**Finding the biaxial strain in the (001) plane at which Si3SnO8 (P2/m) reaches a target minimum direct gap**

Question: at which biaxial strain in the (001) plane does the minimum direct gap of Si3SnO8 (P2/m) reach 3.17 eV, within 0.02 eV? Calculations with PBEsol in GPAW 26.7.0 answer it. Runs are possible only at -1.6, -0.8, 0, +0.8 and +1.6 %.

The first run, at +1.6 %, gives 2.85 eV.

The first run uses the setting at one end of the range and gives a value that is too low. Only settings on one side remain, so 0 % comes next. It gives 3.00 eV.

A linear estimate places the target at about -1.81 %. Since -1.6 % is the nearest available setting, the next run uses it and gives 3.18 eV.

With this result inside the tolerance, the search ends. It takes three runs in all.